The aim here is a transverse strain of -0.091 % for SrCuO2 (P4/mmm), to within 0.020 %, by adjusting the strain along [001] under uniaxial stress. Each trial is a calculation with HISS in the unnamed plane-wave code. It helps to keep in mind that the calculations cover just -1.5, -0.75, +0.75 and +1.5 %, and nothing beyond these settings.

At -1.5 %, the starting point, the result is 0.177 %. The value so far is too high. Since a crystal that is stretched in one direction usually shrinks across it, the next setting to try is +0.75 %, on the side this points to. It gives -0.084 %. With this, the target of -0.091 % is met within the tolerance, and no further runs are needed.